**Finding the biaxial strain in the (0001) plane that gives Na6BiP (R-3m) the wanted volume per atom**

Using PBE+D3(BJ) in SIESTA, we look for the biaxial strain in the (0001) plane at which Na6BiP (R-3m) has a volume per atom of 24.931 Å³, give or take 0.080 Å³. The workflow supports runs at 0, +1.2, +2.4 and +3.6 % and at no other settings.

Our first run is at 0 % and gives 23.272 Å³.

So far the result is too low. We know that stretching a crystal usually gives it more volume, and that points the search toward +2.4 %. The run with +2.4 % gave 24.350 Å³.

Drawing a straight line through the last two results puts the target at about +3.7 %. We run at +3.6 %, the closest setting available, and get 24.900 Å³.

This is close enough to the target of 24.931 Å³, and the search ends after three runs.